At which pressure does the lattice parameter a of GaAlP2 (R3m) come to 3.81 Å, within 0.01 Å? To answer this, PBEsol calculations are run in Quantum ESPRESSO 7.5 at several settings. Calculations are possible at 0, 1.5, 3 and 6 GPa. Settings in between these values are not covered.

At 0 GPa, the first calculation gives 3.85 Å. A result that is too high can be corrected with a known relation, namely that pressure usually shortens the lattice parameters. Following it, the search continues at 1.5 GPa, which gives 3.83 Å.

A linear estimate from the last two results places the target near 3.0 GPa. The next run is therefore at 3 GPa, the closest setting available, and it gives 3.81 Å. That is close enough to the target of 3.81 Å, and the search stops after three runs.

The runs discussed so far appear below, listed in the order in which they were made.

```
pressure (GPa)  a (Å)
0                3.85
1.5              3.83
3                3.81
```